Our target is a mean nearest-neighbour distance of 2.104 Å, within 0.030 Å, among 12 crystals of space group I4/mmm. The mean nearest-neighbour distance is calculated one crystal at a time with PBEsol in the unnamed plane-wave code. The table below gives the mean atomic mass of each candidate, which is known beforehand.

| candidate | mean atomic mass (u) |
|---|---|
| V2Ga | 57.20 |
| Zn3AgPt4 | 135.54 |
| AgPdSn | 111.00 |
| W2Mo | 154.54 |
| Pd2Si2Ge | 68.33 |
| InCu4Sn2Sb | 91.02 |
| Gd2CuO4 | 63.15 |
| SrAg2Ge2 | 89.72 |
| LiCuO | 28.83 |
| Sr2IrO4 | 61.64 |
| Li2La2Si3O10 | 31.53 |
| VIr3 | 156.90 |

The choice is guided by earlier results for crystals of space group I4/mmm, in which those with a higher mean atomic mass mostly have a larger mean nearest-neighbour distance.

First up is Li2La2Si3O10, with a mean nearest-neighbour distance of 1.836 Å. That is too low, so next we take a crystal with a higher mean atomic mass: Gd2CuO4, whose mean atomic mass is 63.15 u. It gives 2.116 Å. Close enough to 2.104 Å. This crystal is the one we were after.